Calculations with PBEsol in the unnamed code were used to establish the biaxial strain in the (110) plane at which PbSe (rock salt) attained a mean nearest-neighbour distance of 2.9752 Å, with a tolerance of 0.0040 Å. The grid of settings comprised -2.4, -1.2, 0, +1.2 and +2.4 % only.

Starting at +2.4 %, we obtained 3.0617 Å. The run so far had given a value that was too high. The next setting, +1.2 %, was taken on the side indicated because stretching a crystal usually moves its atoms apart. It yielded 3.0559 Å. Since the previous step was in the correct direction but too small, a run at 0 %, further along, was carried out. It yielded 3.0508 Å. Proceeding further in the same direction, to −2.4 %, gave 2.9776 Å. With this result inside the tolerance, the search ended.